Using the unnamed code with PBEsol, I determine at which biaxial strain in its plane the film height of Nb2ReMoSeS7 (single layer) is 3.368 Å, to within 0.006 Å. My calculations are restricted to the settings -1.5, 0, +1.5 and +3 %, so I cannot evaluate any value in between.

Run 1 is at +3 %. It gives 3.254 Å. I began at the extreme setting of the range. That result fell short of the target, which leaves only the settings on one side. With 0 % I get 3.328 Å. I estimate the target at about -1.6 % with a straight line through the previous two runs. Running at -1.5 %, the nearest setting, I obtain 3.367 Å. With this the target is met, and I close the search after three runs.